## A search of crystals of three elements for a prescribed band gap

For 14 crystals of three elements, the band gap is not yet known. The crystal that reaches 1.469 eV, within 0.100 eV, is located by calculating the candidates successively with BLYP in VASP 6.6.1. Before these calculations, the structures were relaxed with a different method, r2SCAN. The candidates, together with their known mean atomic mass, are as follows:

```
candidate  structure  mean atomic mass (u)
Ga6AsN5         P31m                    47
In3As2P       C222_1                    88
ZrSiO4            P2                    31
Al6AsN5         P31m                    26
HfGe2N4       spinel                    54
Cd2SnO4         Imma                    58
Zn6Se5S           R3                    68
Cd6Se5S           R3                    92
Ge3Te2Se        C2/m                    92
Hg6Se5S           R3                   136
TiTaGe         P-62m                   100
TaWN2             Cm                    98
In3As2P         C222                    88
HfNb5N6        P-6m2                    61
```

For crystals of three elements, previous results indicate that the band gap is mostly smaller where the mean atomic mass is higher. The choice of the next candidate is based on this trend.

1. The search begins with Cd6Se5S. Its band gap is calculated to be 0.633 eV.
2. As the result falls short of the target, the next candidate should have a lower mean atomic mass. Zn6Se5S, with 68 u, gives 1.425 eV.

The target is reached by Zn6Se5S, with 1.425 eV. A total of two runs was needed.